For SiO2 (rutile) I look for the isotropic strain that brings the width of the top valence band to 2.64 eV, give or take 0.04 eV, using r2SCAN in the unnamed code. Runs are possible at -5.64, -4.07, 0, +0.94 and +1.9 % only, so I have to work with those points.

Run 1, at 0 %, gives 2.71 eV. That is too high, and one run does not tell me which way to move, so I try +0.94 % next. It gives 2.61 eV. This is close enough to 2.64 eV, and the search ends.